Which of 8 films with (100) faces has a density of states near the Fermi level of 1.3 states/eV per atom, within 0.1 states/eV per atom? The density of states near the Fermi level is calculated for one candidate at a time with PBEsol in Quantum ESPRESSO.

The mean nearest-neighbour distances of the candidates come from earlier calculations. They are as follows.

| candidate | crystal structure | film | mean nearest-neighbour distance (Å) |
|---|---|---|---|
| LaPd2Ge2(100) | I4/mmm | 8.7 Å | 2.60 |
| ZrTi3B2C2(100) | – | 9 Å, Zr at the surface | 2.02 |
| Y3CuAu(100) | – | 8 Å, Cu at the surface | 2.82 |
| NbMo2(100) | Fmmm | 7.9 Å | 2.56 |
| Nb2SiAsP2(100) | – | 8 Å, Si at the surface | 2.39 |
| NbGeSb(100) | P4/nmm | 9.2 Å | 2.71 |
| TiPdSi2(100) | Pmn2_1 | 7.8 Å | 2.49 |
| CaCoNiP2(100) | I-4m2 | 5.7 Å | 2.31 |

Earlier data on films with (100) faces link the mean nearest-neighbour distance to the density of states near the Fermi level. A larger mean nearest-neighbour distance there mostly means a higher density of states near the Fermi level. This directs the search.

Starting with ZrTi3B2C2(100) gives 0.4 states/eV per atom. Below the target. The search turns to NbGeSb(100), whose mean nearest-neighbour distance is 2.71 Å, a larger value. Its result is 0.7 states/eV per atom. The result is below the target. The next candidate should have a larger mean nearest-neighbour distance. Y3CuAu(100), at 2.82 Å, gives 1.3 states/eV per atom. The search ends with this crystal, after three runs. Its result is within the tolerance.